Runs at different values of the pressure were performed with LDA in CP2K in order to bring the lattice parameter a of Mo3Ge (Pm-3n) to 4.880 Å, within 0.002 Å. Only the settings 0, 1.5, 3, 4.5 and 6 GPa could be sampled in the runs.

The first calculation, at 1.5 GPa, gives 4.873 Å. Because pressure usually shortens the lattice parameters, and the current value is too low, the search was moved to 0 GPa. There, 4.881 Å was obtained. This result meets the target within the tolerance. The search was accordingly concluded, two runs having been made in all. An interpolation between the runs places the exact value of 4.880 Å at about 0.19 GPa.